### Finding the share of N replaced by As at which GaN (wurtzite) reaches a target density

Finding the share of N replaced by As at which the density of GaN (wurtzite) is 5.971 g/cm³, within 0.040 g/cm³, took several r2SCAN calculations in VASP, which I describe below. I should add that I can only run the calculations at 0, 33.3, 50, 83.3 and 100 % and at nothing in between.

I started at 100 % and got 5.273 g/cm³. Since the starting run sat at the extreme end of the range and its result was already too low, the search could only move the other way. I tried 50 % next and got 5.828 g/cm³. Drawing a straight line through the last two results puts the target at roughly 37 %. The closest setting I could use was 33.3 %, and there the result was 5.984 g/cm³. Since this lies within the tolerance, the search was complete after three runs.

The runs I mentioned are gathered in the following table, in the same order as I ran them.

| share replaced (%) | density (g/cm³) |
|---|---|
| 100 | 5.273 |
| 50 | 5.828 |
| 33.3 | 5.984 |